At which pressure the lattice parameter a of LaLuMgO4 (I4mm) comes to 3.788 Å, within 0.003 Å, is settled here by calculations with MACE-MPA-0 in MACE. Within this work, runs are possible at 0, 1.5, 3, 4.5 and 6 GPa and at no other settings.

First, 0 GPa is tried, giving 3.850 Å.

It is known that pressure usually shortens the lattice parameters. With the present value too high, the next run therefore uses 3 GPa, which yields 3.818 Å.

Linear estimation from the last two runs gives about 5.8 GPa. Of the available settings, 6 GPa lies nearest, and it yields 3.789 Å.

Here the tolerance is met, and the search stops after three runs in total.